## Search over biaxial strain in the (10-10) plane for a chosen minimum direct gap of Zn2GeSnO6 (R3)

This section looks for the biaxial strain in the (10-10) plane that gives Zn2GeSnO6 (R3) a minimum direct gap of 1.49 eV, within 0.02 eV. All runs use revPBE+D3(BJ) in SIESTA. Atomic positions and cells were relaxed beforehand with PBE. Calculations are available only at -3, -1.5, 0, +1.5 and +3 %.

The starting point is 0 %. There the value is 1.32 eV. This value is too low. One run does not show which way to go. A second run is therefore made at +3 %. It gives 0.89 eV.

A linear estimate gives about −1.2 %. The run is made at −1.5 %, as close as the settings allow. The result is 1.45 eV. The last step went the right way but not far enough. The next run is at −3 %, further on. It gives 1.56 eV. Settings −3 % and −1.5 % are neighbours. One result lies above 1.49 eV, the other below it. Both are outside the tolerance. The closer result belongs to −1.5 % and is 1.45 eV. A linear estimate places the target at about −2.0 %.